Which of the crystals of space group I4/mmm that contain oxygen reaches a wanted bulk modulus

Here I try to find, out of 16 crystals of space group I4/mmm that contain oxygen, one whose bulk modulus is 177 GPa within 6 GPa. Each candidate is calculated separately with MACE-MPA-0 in MACE.

I list below the formation energy of each candidate, as known from earlier calculations.

```
candidate	formation energy (eV/atom)
Y2AgO4	-2.59
Sr5Se4O	-2.12
Gd2AsO2	-2.72
HfTa3O8	-2.81
Lu2CuO4	-2.87
Cs2Rb2Br2O	-1.51
Sc2TeO2	-2.86
Gd2Bi4IClO8	-2.12
Ca5S4O	-2.24
Ba4HfTi2SnO12	-3.07
CsRb5Br2O2	-1.37
Y4Sb2O	-1.49
Zr2N2O	-2.07
Bi2SeO2	-1.10
BaO2	-2.04
K5NaAu2O2	-0.82
```

My choice was guided by earlier results for crystals of space group I4/mmm that contain oxygen. In these, a higher formation energy mostly comes with a lower bulk modulus.

For HfTa3O8, the first candidate, I get 300 GPa.

That is too high, so I take a crystal with a higher formation energy next: Cs2Rb2Br2O, with −1.51 eV/atom. It gives 13 GPa.

A linear estimate from the last two results points to a formation energy near −2.25 eV/atom. The closest remaining candidate is Ca5S4O, at −2.24 eV/atom, which gives 57 GPa.

That is too low, so I take a crystal with a lower formation energy next: Gd2AsO2, with −2.72 eV/atom. It gives 85 GPa.

I am ending the search without a match. From the results so far and the rule that guided the search, the crystal I want should have a formation energy between −2.81 eV/atom and −2.72 eV/atom, but none of the untried candidates falls in that range. The closest result was that of Gd2AsO2, at 85 GPa.